Among 11 films with (001) faces that contain ruthenium, the aim was to find one whose net spin moment per atom is 0.32 μB, give or take 0.04 μB. Each candidate was calculated in turn with PBEsol, using GPAW.

The table below gives the density of states near the Fermi level for each candidate, taken from earlier calculations.

| candidate | crystal structure | film | DOS within 0.2 eV of the Fermi level (states/eV per atom) |
|---|---|---|---|
| Ni3Ru2(001) | – | 9 Å, Ru at the surface | 1.6 |
| Co2Ru(001) | C2/m | 11.4 Å | 1.3 |
| NiCu4Ru2(001) | – | 8 Å, Ru at the surface | 1.3 |
| Al2CoRu2(001) | – | 14 Å, Co at the surface | 0.8 |
| CoRuSi2(001) | P2_1 | 9.1 Å | 0.5 |
| Ni2Cu2Ru(001) | C2/m | 8.1 Å | 1.1 |
| FeNi2Ru(001) | – | 8 Å, Ru at the surface | 1.3 |
| AlNiRu(001) | Cmcm | 3.8 Å | 1.2 |
| CoRu(001) | – | 8 Å, Ru at the surface | 1.7 |
| TiAl2Ru2(001) | – | 14 Å, Ti at the surface | 0.6 |
| FeRu(001) | Fd-3m | 5.5 Å | 1.6 |

Among films with (001) faces that contain ruthenium, a higher density of states near the Fermi level usually goes with a larger net spin moment per atom, at least in earlier results. That steered which candidates I picked.

For CoRu(001), the first candidate, the net spin moment per atom came out as 0.94 μB. Too high, so I moved to a crystal with a lower density of states near the Fermi level, namely AlNiRu(001) (1.2 states/eV per atom), which gave 0.33 μB. This crystal fits the target, so no further candidates needed checking.